Which of 13 crystals of space group Imm2 that contain phosphorus has a density of 4.2 g/cm³, within 0.1 g/cm³? The density is calculated for one candidate at a time with PBE in VASP 6.6.1.

Below, each candidate appears with its known mean atomic mass.

```
candidate    mean atomic mass (u)
GaSb2AsP2                   75.02
AlGa4P5                     46.07
In4BAsP4                    66.89
Al2In3As4P                  72.91
Al6BAs6P                    46.66
Al2GaP3                     36.10
In7Sb4P3                    98.84
Al3Ga2As2P3                 46.32
Ga5AsP4                     54.74
Al7Sb4P3                    54.92
Al2Ga3AsP4                  46.20
Al2Ga2InP5                  46.31
Ga7Sb4P3                    76.29
```

For crystals of space group Imm2 that contain phosphorus, earlier results point to a trend: a higher mean atomic mass mostly comes with a higher density. The choice of candidates follows it. First comes GaSb2AsP2, whose density comes out as 4.6 g/cm³. Too high. Moving to a lower mean atomic mass, the next choice is In4BAsP4 (66.89 u), which yields 4.7 g/cm³. Contrary to the rule of thumb, the result for In4BAsP4 is further from the target. The mean atomic mass alone does not settle the matter, and the search proceeds. The next candidate, Ga5AsP4, has a lower mean atomic mass (54.74 u), as the last result was too high. It gives 4.3 g/cm³. The target is met by Ga5AsP4, at 4.3 g/cm³.